This section asks one question. What strain along [001] under uniaxial stress gives ZnCdSeS (Pmm2) a uniaxial stress of 0.722 GPa, within 0.060 GPa? Runs with PET-MAD-S 1.6 in UPET settle it. We can compute results at -1.6, -0.8, +0.8 and +1.6 %, and at no other setting.

We start at -1.6 %. The result is -0.560 GPa. A value that is too low calls for a change of setting. Since more stretching needs more tensile stress, the change went toward +0.8 %. This gave 0.374 GPa.

The last two runs define a straight line. It meets the target near +1.69 %. The nearest setting we can use is +1.6 %, which gives 0.702 GPa. This is within the tolerance, and the search ends.